### Tuning the minimum direct gap of InS (Pnnm) by pressure

For InS (Pnnm), the pressure is sought at which the minimum direct gap equals 1.329 eV to within 0.010 eV. The runs are done with PBEsol in VASP 6.6.1. Runs are available only at 0, 1, 2 and 3 GPa.

A first calculation at 0 GPa yields 1.479 eV.

The starting setting lay at the limit of the range, and its value exceeded the target. All remaining candidates lay on one side of it. 1 GPa was tried next and gave 1.384 eV.

A straight line through the last two runs reaches the target at about 1.6 GPa. The nearest available setting, 2 GPa, gives 1.323 eV.

This lies within the tolerance of the target, so the search ends.

The complete sequence of runs is given in the following table.

| pressure (GPa) | minimum direct gap (eV) |
|---|---|
| 0 | 1.479 |
| 1 | 1.384 |
| 2 | 1.323 |